Locating a prescribed density among crystals of space group P4/mmm that contain oxygen

The task is to identify, among 9 crystals of space group P4/mmm that contain oxygen, one with a density of 5.6 g/cm³ within 0.1 g/cm³. Calculations with PBEsol in VASP are carried out for one candidate at a time. The search can draw on the mean atomic mass, which is known for each candidate and listed below.

\begin{tabular}{lr}
\hline
candidate & mean atomic mass (u) \\
\hline
Sr2TaFeO6 & 50.8 \\
ZrCdSeO2 & 62.9 \\
TiPb3O6 & 76.5 \\
BaSr2Ti3O9 & 40.0 \\
Sr2HfCrO6 & 50.2 \\
CaEuTi2O6 & 38.4 \\
Sr2TiCrO6 & 37.1 \\
Ca3ZrTi2O9 & 30.1 \\
Sr2ZrCrO6 & 41.4 \\
\hline
\end{tabular}

Among crystals of space group P4/mmm that contain oxygen, earlier results indicate that a higher mean atomic mass mostly goes with a higher density. The selection of candidates is guided accordingly.

The first candidate is Sr2HfCrO6, whose density comes out as 6.7 g/cm³.

Because the result is too high, a candidate with a lower mean atomic mass followed, namely BaSr2Ti3O9 with 40.0 u. The calculated value is 5.5 g/cm³.

This crystal is therefore the one sought, and the search is concluded after two runs.